The question is at which thickness of a film with (001) faces the electron affinity of BaO (rock salt) reaches 1.12 eV, within 0.01 eV. Calculations with PBE in GPAW 26.7.0 answer it. Before these calculations, all structures were relaxed with PBEsol. Only the settings 8.4, 11.2, 14 and 16.8 Å are available for runs.

At 16.8 Å, the first run gives 1.00 eV. Run 1 used the outermost setting. The value was below the target. Settings past this end do not exist. The search therefore continues inward with 11.2 Å. This run gives 1.03 eV. The result moved toward the target but did not reach it. So the search continues to 8.4 Å. It gives 1.12 eV. This value is within the tolerance around the target of 1.12 eV. The search is complete after three runs.